Calculations with PBEsol in CP2K are used to search 8 crystals that contain titanium for a formation energy of −0.6602 eV/atom, within 0.0600 eV/atom. One candidate is calculated at a time.

Known values of the mean atomic mass for the candidates are as follows.

| candidate | mean atomic mass (u) |
|---|---|
| TiIr3 (Cu3Au type) | 156.1 |
| TiCd (R-3m) | 80.1 |
| TiNbN2 (R-3m) | 42.2 |
| SrCaTi2O6 (P4mm) | 31.9 |
| TiWSe5 (I4mm) | 89.5 |
| TiTaSi2 (P-6m2) | 71.2 |
| Hf2TiTaSi4 (Pm) | 87.3 |
| Ti2PbCN2 (P3m1) | 57.2 |

Earlier results for crystals that contain titanium show that those with a higher mean atomic mass mostly have a higher formation energy. This guides the choice of the next candidate.

A first calculation, for TiNbN2, gives −1.5923 eV/atom. To raise the result, the next crystal has a higher mean atomic mass: TiTaSi2, at 71.2 u. Its calculation gives −0.4346 eV/atom. A straight line through the last two results puts the target at a mean atomic mass of about 65.5 u. Of the remaining candidates, Ti2PbCN2 comes nearest (57.2 u), and it gives −0.6285 eV/atom. This is the crystal in question, and no further candidates are examined.